Out of 12 crystals that contain molybdenum we seek one whose maximum zone-centre phonon frequency without LO shift is 409.6 cm⁻¹ to within 10.0 cm⁻¹, computing the maximum zone-centre phonon frequency without LO shift for one candidate at a time with MACE-MPA-0 in MACE 0.3.16.

The following values of mean nearest-neighbour distance come from earlier calculations on the candidates.

```
candidate    structure  mean nearest-neighbour distance (Å)
InMo4S8          F-43m                                2.391
VMoSn2S8          C2/m                                2.442
HfTiMoC         P6_3mc                                2.321
VMoAs2           P-6m2                                2.521
TiMoN2            R-3m                                2.127
AlCu2Mo          F-43m                                2.592
Mn5Ir2Mo          Amm2                                2.541
TiCuPtMo9         P4mm                                2.728
MoP            WC type                                2.438
NiIr2Mo2Si4       P3m1                                2.392
Pt3Ir5WMo7          Pm                                2.709
TiNi2MoSi4        P2/m                                2.393
```

For crystals that contain molybdenum, earlier results suggest that the mean nearest-neighbour distance and the maximum zone-centre phonon frequency without LO shift mostly move in opposite directions. Candidates with a larger mean nearest-neighbour distance are therefore expected to have a lower maximum zone-centre phonon frequency without LO shift. MoP is calculated first, and its maximum zone-centre phonon frequency without LO shift is 229.5 cm⁻¹. The value is too low. We move to a smaller mean nearest-neighbour distance and take TiMoN2 (2.127 Å), which gives 453.9 cm⁻¹. The value is too high, so the search turns to a larger mean nearest-neighbour distance: HfTiMoC, at 2.321 Å, gives 504.4 cm⁻¹. With HfTiMoC the value moved away from the target, contrary to the rule of thumb. The mean nearest-neighbour distance evidently does not decide everything, and the search goes on. Because the last result exceeds the target, NiIr2Mo2Si4 is taken next for its larger mean nearest-neighbour distance of 2.392 Å. Its result is 331.5 cm⁻¹. A straight line through the last two results puts the target at a mean nearest-neighbour distance of about 2.360 Å. Of the remaining candidates, InMo4S8 comes nearest (2.391 Å), and it gives 413.2 cm⁻¹. This value satisfies the tolerance, and the search among the crystals stops with this one.